Finding the biaxial strain in the (0001) plane at which TaNbAg2O6 (R3) reaches the wanted volume per atom

The task is to find the biaxial strain in the (0001) plane giving TaNbAg2O6 (R3) a volume per atom of 12.07 Å³, to within 0.02 Å³. Runs are done with PET-OMat-S+D3(BJ) in UPET 0.3.1. At present, runs can be done only at -2, -1, 0, +1 and +2 %.

Starting at 0 % gives 12.30 Å³. So far the result is too high, and stretching a crystal usually gives it more volume. The search therefore moves to -2 %, giving 12.07 Å³. The result meets the target of 12.07 Å³ within tolerance, and the search is complete.